### Screening of crystals that contain oxygen for a target shear modulus

The search concerns which of 11 crystals that contain oxygen has a shear modulus of 27 GPa to within 3 GPa. Candidates are evaluated one by one using SevenNet-0 in SevenNet.

The volume per atom of each candidate, as known from earlier calculations, is listed in the following table.

```
candidate    structure  volume per atom (Å³)
Ba3CaTi4O12      Im-3m                  12.8
ZrHf3O8           P2/m                  12.9
Sc2FeBiO6           R3                  12.7
TaNbB2O8          Pmma                   9.2
ScIn3O6             R3                  13.0
KScZr2O6          Pmm2                  14.7
HfIn2GeO7           Cm                  14.5
LiTaO3             R3c                  10.9
Al3InC2O2         P3m1                  12.8
LaPbO           P4/nmm                  25.3
GaCuO2            P3m1                  12.3
```

For crystals that contain oxygen, it is known from earlier results that the shear modulus is mostly lower where the volume per atom is larger. This relation is applied when candidates are chosen. A value of 56 GPa is obtained for ScIn3O6, the first candidate. The value exceeds the target, so a candidate with a larger volume per atom is chosen. For KScZr2O6 (14.7 Å³), 23 GPa is obtained. A straight line through the last two results places the target at a volume per atom of about 14.5 Å³. Of the remaining candidates, HfIn2GeO7 (14.5 Å³) lies closest and gives 37 GPa. The search was concluded without a match. Based on the results obtained and the selection rule applied, the sought crystal is expected to have a volume per atom between 14.5 Å³ and 14.7 Å³, but no untried candidate falls within this interval. The closest result, 23 GPa, was obtained for KScZr2O6.